The question considered here is the biaxial strain in the (001) plane at which Al3Ga3PN5 (Cm) attains a mean nearest-neighbour distance of 1.9511 Å, with a tolerance of 0.0010 Å. Calculations with PBEsol, carried out in VASP 6.6.1, are used to answer it. Calculations are available only at -1.5, 0, +1.5 and +3 %.

A first calculation at 0 % yields 1.9443 Å. So far the result is too low. It is known that stretching a crystal usually moves its atoms apart. The search therefore moves to +3 %, and the result there is 1.9591 Å. A straight line through the two most recent results suggests the target near +1.4 %. The closest available setting is at +1.5 %, and there the value is 1.9517 Å. This lies within the tolerance, and no further runs are required.